Li3PO4 (Pmn2_1): finding the biaxial strain in the (100) plane that gives the wanted mean nearest-neighbour distance

At which biaxial strain in the (100) plane does the mean nearest-neighbour distance of Li3PO4 (Pmn2_1) come to 1.7035 Å, within 0.0005 Å? We run PBE calculations in ABINIT to find out. At present the workflow accepts just the settings -1.5, -0.75, 0, +0.75 and +1.5 %.

We begin with a run at +1.5 %, which gives 1.7139 Å. The current value is too high, and stretching a crystal usually moves its atoms apart. The next run therefore uses 0 % and returns 1.7077 Å. The last two runs define a straight line that meets the target at roughly −1.02 %. We take −0.75 %, the nearest available setting, and obtain 1.7047 Å. The last step goes the right way but not far enough, so we continue to −1.5 %. It gives 1.7020 Å. Neither −1.5 % nor −0.75 % reaches the tolerance, although 1.7035 Å lies between their results. The search therefore stops with −0.75 % as the nearest setting, giving 1.7047 Å, and estimates by a straight line that the target falls at about −1.08 %.

The following table collects every run from the steps above in the order we carried them out.

| strain (%) | mean nearest-neighbour distance (Å) |
|---|---|
| 1.5 | 1.7139 |
| 0 | 1.7077 |
| −0.75 | 1.7047 |
| −1.5 | 1.7020 |